The task is to find the biaxial strain in the (001) plane at which GaInAsP (Cm) has a density of 4.654 g/cm³, to within 0.020 g/cm³. The density is calculated with PBE in VASP 6.6.1. Runs are possible at -3, -1.5, 0, +1.5 and +3 % and at no other setting.

We start at 0 %. The result is 4.822 g/cm³. The value so far is too high. Since stretching a crystal usually lowers its density, the next setting to try is +1.5 %, which gives 4.735 g/cm³.

From a straight line through the two latest points, the target should be near +2.9 %. At +3 %, the nearest possible setting, we get 4.649 g/cm³. Since this value lies within the tolerance, no further run is needed.